Finding a crystal with a wanted shear modulus among crystals that contain aluminium

Using UPET 0.3.1 with PET-MAD-S 1.6+D3(BJ), the shear modulus is calculated for one candidate at a time, to find which of 14 crystals that contain aluminium has a value of 26.1 GPa, within 4.0 GPa.

From previous calculations, the formation energy is known for all of the candidates. These values are collected in the table.

\begin{tabular}{lrr}
\hline
candidate & structure & formation energy (eV/atom) \\
\hline
Al2Ga2SbAs3 & Amm2 & -0.4133 \\
Sc2AlN3 & P-3m1 & -2.0104 \\
Y6ScAlN8 & C2/m & -1.9214 \\
Al4GaN5 & R3m & -1.4852 \\
AlGa2In3N6 & Cm & -0.5411 \\
AlGa2Sb2As & Imm2 & -0.2921 \\
Al2InAs3 & I-4m2 & -0.5081 \\
AlCuTeS & P-4 & -0.6579 \\
Al4SbAs2P & Cm & -0.4910 \\
YAlGaN3 & Cc & -1.3990 \\
AlGaSe3 & Cm & -0.7631 \\
Al6SbAsP4 & Cm & -0.5778 \\
Sc4AlIn3N8 & Cm & -1.3015 \\
AlGa2InSe4 & P3m1 & -0.6986 \\
\hline
\end{tabular}

Among crystals that contain aluminium, the shear modulus has mostly been found to decrease as the formation energy becomes higher in earlier results, so this helped decide which candidate to try next.

Y6ScAlN8 is calculated first, with a result of 108.5 GPa.

Since the result is above the target, a crystal with a higher formation energy is chosen next. This is AlGaSe3, whose formation energy is −0.7631 eV/atom, and it gives 27.0 GPa.

With 27.0 GPa, AlGaSe3 is close enough to 26.1 GPa, and the search ends after two runs.